Finding a wanted Debye temperature among crystals of two elements

Among 11 crystals of two elements, one with a Debye temperature of 499.5 K is sought. The tolerance is 40.0 K. Candidates are calculated one after the other with SCAN in GPAW 26.7.0. For each candidate, the mean nearest-neighbour distance is known from previous calculations. The table collects these values.

| candidate | mean nearest-neighbour distance (Å) |
|---|---|
| SnS (rock salt) | 2.90 |
| SiC (zinc blende) | 1.89 |
| LiI (rock salt) | 3.01 |
| SnC (zinc blende) | 2.18 |
| LiBr (rock salt) | 2.74 |
| PbS (rock salt) | 2.98 |
| LiH (rock salt) | 2.01 |
| LiF (rock salt) | 2.01 |
| GaP (wurtzite) | 2.37 |
| InP (wurtzite) | 2.55 |
| LiCl (rock salt) | 2.56 |

Earlier results for crystals of two elements show a trend. Those with a larger mean nearest-neighbour distance mostly have a lower Debye temperature. This guides the choice. The rule applies only to crystals of two elements. The first candidate is GaP. Its Debye temperature comes out at 444.8 K. Too low. The next pick is SnC, whose mean nearest-neighbour distance is smaller, at 2.18 Å. The result is 485.3 K. This is the crystal sought. The search is complete.